Among 15 crystals that contain arsenic, the search looks for a band gap of 0.630 eV, within 0.050 eV. Each candidate receives its own calculation with PBEsol+D3(BJ) in GPAW. The calculations use crystal structures relaxed beforehand with another method, r2SCAN. For every candidate, the mean atomic mass is already known and appears in the table.

\begin{tabular}{lrr}
\hline
candidate & structure & mean atomic mass (u) \\
\hline
AlIn2SbAs2 & P3m1 & 88 \\
AlInAsP & Cm & 62 \\
KZn4As3 & P4/mmm & 66 \\
Ag3AsSe3 & R3c & 91 \\
Al6AsP5 & Cm & 33 \\
SrCu2As2 & P-3m1 & 73 \\
AlInAs2 & P-3m1 & 73 \\
Al2SbAs & Pmn2\_1 & 63 \\
Ga6In2SbAsP6 & P1 & 64 \\
Ga4Sb2AsP & Pm & 79 \\
Al2BAsP2 & I-4m2 & 34 \\
AlGa2As2P & Cm & 58 \\
BiSb2As5Te6 & Pm & 114 \\
GaBAsP & R3m & 47 \\
Al6SbAsP4 & C222 & 40 \\
\hline
\end{tabular}

The search relies on a trend from earlier results for crystals that contain arsenic: where the mean atomic mass is higher, the band gap is mostly smaller.

1. Starting with Al2SbAs, the search obtains 0.823 eV.
2. Since the value lies above the target, the search picks AlInAs2, whose mean atomic mass of 73 u is higher. It gives 0.000 eV.
3. That is too low, so the next candidate has a lower mean atomic mass: Ga6In2SbAsP6, with a mean atomic mass of 64 u. It gives 0.621 eV.

This matches the target of 0.630 eV, and the search ends after three runs.